The task: find the biaxial strain in the (001) plane at which MgZnO2 (P4/mmm) has a volume per atom of 9.152 Å³, within 0.020 Å³. We use rigid-ion Morse in LAMMPS for each run. Keep the available settings in mind. They are -1.2, 0, +1.2 and +2.4 %, and nothing in between.

Our first setting is +2.4 %. It gives 9.582 Å³. The last value was too high. Since stretching a crystal usually gives it more volume, the right move is toward 0 %. The result there is 9.290 Å³. Draw a straight line through the last two results. It hits the target near -1.1 %. We run at -1.2 %, the closest setting we have, and get 9.153 Å³. That falls within the tolerance. We are done after three runs.